## Finding the biaxial strain in the (001) plane at which Al2CoNi (Cmcm) reaches the wanted density

I search for the biaxial strain in the (001) plane that gives Al2CoNi (Cmcm) a density of 5.82 g/cm³, within 0.01 g/cm³. The runs use PBE in VASP. I can run the calculations at -1, 0, +1 and +2 % and at no other settings.

My first run is at 0 %. It gives 5.99 g/cm³. The value so far is too high. Since stretching a crystal usually lowers its density, I move to +2 %, which gives 5.83 g/cm³. This meets the target 5.82 g/cm³ within the tolerance, so no further runs are needed.